**Searching among crystals that contain cobalt for a given net spin moment per atom**

The question is which of 11 crystals that contain cobalt reaches a net spin moment per atom of 0.36 μB, within 0.04 μB. We answer it by calculating one candidate after the other with r2SCAN+rVV10 in the unnamed code. The crystal structures used here had been relaxed beforehand with PBEsol.

The density of states near the Fermi level of each candidate is known from earlier calculations and is listed below.

```
candidate	structure	DOS within 0.2 eV of the Fermi level (states/eV per atom)
CoPdSi	Amm2	0.403
Co4Si3Ge	Pm	0.264
CoAgMo6	Pm-3	0.804
Co2Cu	P2/m	0.659
La2Co3	Cmce	0.880
BaCo2As2	I4/mmm	0.752
MnFe4Co5	P2/m	0.861
Co3Cu3Sn2	R3m	0.522
CaCo2P2	I4/mmm	0.453
AlCoAg2	R-3m	0.485
CoNiRu	P2_1/m	1.038
```

To choose the next candidate, we use a trend seen in earlier results for crystals that contain cobalt: where the density of states near the Fermi level is higher, the net spin moment per atom is mostly larger as well.

First we calculate MnFe4Co5 and find 2.20 μB. Too high, then, and so the next candidate should have a lower density of states near the Fermi level. We take Co4Si3Ge (0.264 states/eV per atom) and find 0.23 μB. Too low, then, and so the next candidate should have a higher density of states near the Fermi level. We take CoPdSi (0.403 states/eV per atom) and find 0.34 μB. This is the crystal we were looking for, and the search ends here after three runs.